Among 9 crystals that contain ruthenium, a crystal with a mean nearest-neighbour distance of 2.0934 Å, within 0.0200 Å, was sought. Candidates were calculated one after another using PET-OMat-S in UPET 0.3.1.

Each candidate is listed below with its mean atomic mass, which was known before the search.

```
candidate   structure  mean atomic mass (u)
NiRuSi2        P4/mmm                  54.0
TaCuRhRu         P4mm                 112.1
ScTaRu2Si2     Pmn2_1                  80.7
SrRuO3           Pnma                  47.3
Nb2CuRu        P4/mmm                  87.6
Al4CoRu          R-3m                  44.7
Fe2RuBiO6          R3                  51.8
Y2FeRuSi2       P-4m2                  65.1
TaIr2RuO8        Cmm2                  66.2
```

Among crystals that contain ruthenium, a higher mean atomic mass had mostly gone with a larger mean nearest-neighbour distance in earlier results, and the choice was guided by this.

For the first candidate, Nb2CuRu, the calculated mean nearest-neighbour distance was 2.7400 Å. The result was above the target, so the next candidate had a lower mean atomic mass. This was SrRuO3 (47.3 u), which gave 2.1057 Å. This crystal met the tolerance, and the search ended with it. In total, two runs were made.